The question is which pressure brings the lattice parameter a of Rb2SrSnIBr5 (Pmmm) to 5.6651 Å, within 0.0060 Å. Calculations with LDA in SIESTA answer it. The available settings are 0, 0.5, 1 and 2 GPa. No others can be run.

The first run, at 0 GPa, gives 5.6974 Å. The value so far is too high. It is known that pressure usually shortens the lattice parameters. This points to 0.5 GPa. The run there gave 5.6625 Å. This is within the tolerance. The search ends.